### Finding the pressure that gives TlPbBrCl2 (Pmma) the wanted band gap

The question addressed here is at which pressure the band gap of TlPbBrCl2 (Pmma) reaches 2.52 eV, within 0.05 eV, and calculations with GPAW at the HSE06@PBE level are used to answer it. Structural relaxation preceded the calculations and was performed with PBEsol. Calculations are available only at 0, 1.5, 3 and 6 GPa, so the answer has to be drawn from these settings.

Starting at 0 GPa, one obtains 2.68 eV. A value that is too high at the very end of the range leaves only the settings on one side to be tried, and the search accordingly moved to 1.5 GPa, where the result was 2.49 eV. Since this meets the target of 2.52 eV within the tolerance, the search ended here, having required two runs in all. An interpolation between the runs places the exact value of 2.52 eV at about 1.26 GPa.